A target elastic constant C11 among crystals of the CsCl type

Here we search 11 crystals of the CsCl type for one whose elastic constant C11 comes to 81.92 GPa within 10.00 GPa. Calculations with PET-MAD-S 1.6 in UPET are run for one candidate at a time. The table below lists the volume per atom for each candidate, taken from earlier calculations.

| candidate | volume per atom (Å³) |
|---|---|
| ZrNi | 16.3 |
| MgNi | 13.6 |
| YHg | 25.7 |
| TiRu | 14.5 |
| CsI | 48.7 |
| LiMg | 20.2 |
| ZnPd | 13.9 |
| CdCu | 15.7 |
| TlI | 38.6 |
| HfRu | 17.0 |
| ZrRu | 17.5 |

A useful guide here comes from earlier results for crystals of the CsCl type. In these, a larger volume per atom is mostly found together with a lower elastic constant C11, and we chose candidates accordingly.

First we calculate CdCu, which gives 105.70 GPa. That is too high. The next candidate should have a larger volume per atom, so we choose ZrRu, with 17.5 Å³, and obtain 292.94 GPa. The result for ZrRu does not fit the rule of thumb, since it lies further from the target than before. More than the volume per atom must play a part, so we keep searching. Since we are above the target, we look for a larger volume per atom. For TlI it is 38.6 Å³, and the result is 34.51 GPa. This is too low, so we next take a crystal with a smaller volume per atom: YHg, whose volume per atom is 25.7 Å³. It gives 81.93 GPa. This is the crystal we were looking for, so the search ends here after four runs.